Selecting from indium-doped crystals by their substitution energies

The search concerns 13 indium-doped crystals, and the goal is a substitution energy of 1.973 eV, within 0.100 eV. With PBE in VASP, the candidates are calculated one at a time.

For every candidate the distance to the site's neighbours is already known from earlier calculations. The table below collects these values.

| candidate | crystal structure | defect | mean distance to neighbours (Å) |
|---|---|---|---|
| Ga2O3 | R-3c | In-doped, cell of 40 atoms | 2.166 |
| PdRuSi4 | R-3m | In-doped, cell of 24 atoms | 2.798 |
| ScAlO3 | R32 | In-doped, cell of 40 atoms | 2.179 |
| BaSrAl8 | C2/m | In-doped, cell of 30 atoms | 2.818 |
| GaN | zinc blende | In-doped, cell of 32 atoms | 2.136 |
| Li4GaAu2Pb | R3m | In-doped, cell of 32 atoms | 3.012 |
| Si7Ge2C3 | Cm | In-doped, cell of 36 atoms | 2.514 |
| NaAgSn | P6_3/mmc | In-doped, cell of 36 atoms | 3.175 |
| Sr2NCl | R-3m | In-doped, cell of 28 atoms | 2.369 |
| Mo3Si | Fm-3m | In-doped, cell of 32 atoms | 2.775 |
| Si3Ge3N8 | R3 | In-doped, cell of 28 atoms | 2.077 |
| ZnSnO3 | R-3 | In-doped, cell of 40 atoms | 2.204 |
| ZnTe | zinc blende | In-doped, cell of 32 atoms | 2.945 |

In the search that follows, one guide is the trend seen earlier for indium-doped crystals: where the distance to the site's neighbours is larger, the substitution energy is mostly lower.

The first candidate is In-doped Si3Ge3N8, whose substitution energy comes out at 2.500 eV. Being too high, the value points to a larger distance to the site's neighbours. Accordingly, In-doped ZnSnO3 (2.204 Å) is calculated next, giving 2.040 eV. With this result inside the tolerance, the search among the crystals stops here.